So we have 12 crystals of space group I-4 to pick from. Target longitudinal speed of sound: 4.8 km/s, tolerance 0.3 km/s. Calculations are SevenNet-l3i5 in SevenNet, one crystal at a time. Earlier calculations gave the volume per atom for every candidate. The table lists them.

| candidate | volume per atom (Å³) |
|---|---|
| InAg2BS4 | 20.83 |
| ZnHg4Te4Se | 34.10 |
| Si4SnC5 | 11.47 |
| Si4GeC5 | 10.86 |
| Al2Ga5InP8 | 21.48 |
| Zn2SiGeP4 | 19.97 |
| HfSi4C5 | 11.28 |
| SiGePb2O8 | 11.57 |
| Si4PbC5 | 11.70 |
| ZnGaInTe4 | 33.27 |
| AlTlCdTe4 | 35.71 |
| BaSrTiSnO6 | 13.48 |

Earlier results on crystals of space group I-4 tell us something. Volumes per atom and longitudinal speeds of sound mostly move in opposite directions there. A larger volume per atom points to a lower longitudinal speed of sound. That guides the search. First candidate: BaSrTiSnO6. Result: 6.6 km/s. That's above the target. We go for a larger volume per atom: InAg2BS4, with 20.83 Å³. Result: 4.3 km/s. Linear estimate: a volume per atom of about 19.23 Å³. Closest remaining: Zn2SiGeP4, at 19.97 Å³. Value: 5.6 km/s. So the search ends without a match. From what we have seen, and from the rule we used, the right crystal would have its volume per atom between 19.97 Å³ and 20.83 Å³. No remaining candidate has that. The closest was InAg2BS4, with 4.3 km/s.